The task is to find the biaxial strain in the (001) plane at which ZrTi2Pb3O9 (P4mm) has a band gap of 2.250 eV, within 0.005 eV, using PBE+U in SIESTA. The geometries used here had been relaxed with PBE. Calculations are available only at the following settings: 0, +0.75, +1.5 and +2.25 %.

A first run is made at 0 %. It gives 2.341 eV.

A value that is too high at an extreme setting leaves one direction open. The search moves to +0.75 %, which gives 2.310 eV.

A straight line through the last two runs reaches the target at about +2.20 %. The nearest available setting, +2.25 %, gives 2.250 eV.

The target of 2.250 eV is thus met within the tolerance, and the search stops here.